### Searching crystals of space group Pm-3m for a given elastic constant C12

Which of these 8 crystals of space group Pm-3m has an elastic constant C12 of 31.0 GPa, within 1.0 GPa? We calculate the elastic constant C12 one candidate at a time with MACE-MPA-0+D3(BJ) in MACE.

Earlier calculations give the volume per atom of each candidate. The table below lists them.

```
candidate  volume per atom (Å³)
Ca3GeO                    21.06
CaSn3S4                   23.98
Ca3SiO                    20.87
K8SeO3                    25.43
CaSn3Se4                  26.44
Sr3ZnO4                   15.62
Ca3ZnO4                   12.81
CaSn3Se3S                 25.89
```

We can use what is known for crystals of space group Pm-3m. In earlier results, those with a larger volume per atom mostly had a lower elastic constant C12, so that is how we pick.

The first calculation, for CaSn3Se3S, gives an elastic constant C12 of 21.6 GPa.

Too low, which points to a smaller volume per atom. CaSn3S4, at 23.98 Å³, gives 30.4 GPa.

The search stops with this crystal, since it is the one we were looking for.